For NbCoRuMo (Pmmm), runs with LDA in VASP 6.6.1 search for the biaxial strain in the (100) plane that brings the volume per atom to 13.842 Å³, within 0.010 Å³. Runs are possible only at -1, -0.5, 0, +0.5 and +1 %.

Starting at 0 % yields 13.791 Å³.

The value so far is too low. Since stretching a crystal usually gives it more volume, the next run moves to +0.5 %, which gives 13.844 Å³.

The target of 13.842 Å³ is met within the tolerance, and the search is complete after two runs.